### Matching a desired mean nearest-neighbour distance within crystals that contain antimony

This study searches 9 crystals that contain antimony for a mean nearest-neighbour distance of 3.015 Å within 0.020 Å. Each candidate is evaluated in turn with PBE+D2 as implemented in Quantum ESPRESSO. Each candidate is listed below together with its mean atomic mass, which is known beforehand.

\begin{tabular}{lr}
\hline
candidate & mean atomic mass (u) \\
\hline
Ni2SbAs (P-6m2) & 79 \\
SbTe (P-3m1) & 125 \\
Al3SbAs2 (P3m1) & 59 \\
Al2SbAs (R3m) & 63 \\
Mg3Sb2 (P-3m1) & 63 \\
GaIn2Sb2As (Imm2) & 103 \\
Sb2Se3 (R-3m) & 96 \\
SbTe (P6\_3/mmc) & 125 \\
Sb2Te3 (R-3m) & 125 \\
\hline
\end{tabular}

For crystals that contain antimony, earlier data suggest that the mean nearest-neighbour distance is mostly larger where the mean atomic mass is higher, which is used to direct the search. For the first candidate, Al2SbAs, the calculated mean nearest-neighbour distance is 2.499 Å. As this falls short of the target, a crystal with a higher mean atomic mass is chosen next: SbTe (P-3m1), with 125 u, which gives 3.007 Å. The target is reproduced within the tolerance, and this crystal is accordingly selected.